Using VASP with HSEsol, we calculate the ionisation energy of 14 films with (110) faces, one at a time, until one reaches 7.788 eV within 0.200 eV. All structures had been relaxed with PBE before these calculations.

Earlier calculations give the band gap of each candidate, listed below.

```
candidate	crystal structure	film	band gap (eV)
CdS(110)	zinc blende	8.3 Å	2.56
BaCl2(110)	fluorite	15.5 Å	5.96
AlCuS2(110)	I-42d	7.6 Å	2.92
ZnTe(110)	zinc blende	8.7 Å	2.54
SnO2(110)	–	7 Å, Sn at the surface	2.90
CsH(110)	CsCl type	8.2 Å	2.69
CdSe(110)	zinc blende	8.8 Å	2.16
Ge6As2N4O3(110)	–	9 Å, As at the surface	0.94
NaLaO2(110)	I4_1/amd	5.1 Å	2.30
InAs(110)	zinc blende	17.5 Å	0.85
ScAlN2(110)	P4/mmm	6.5 Å	2.27
CsKI2(110)	–	11 Å, K at the surface	4.23
Ge2N2O(110)	–	9 Å, N at the surface	2.93
LiAgF2(110)	Pmn2_1	8.5 Å	3.20
```

Among films with (110) faces, a larger band gap has mostly gone with a higher ionisation energy in earlier results. We use this to pick candidates.

1. We start with InAs(110), which gives 5.277 eV.
2. The value is too low, and Ge2N2O(110), having a larger band gap of 2.93 eV, is therefore examined. It gives 7.762 eV.

This is the crystal we were after, which completes the search.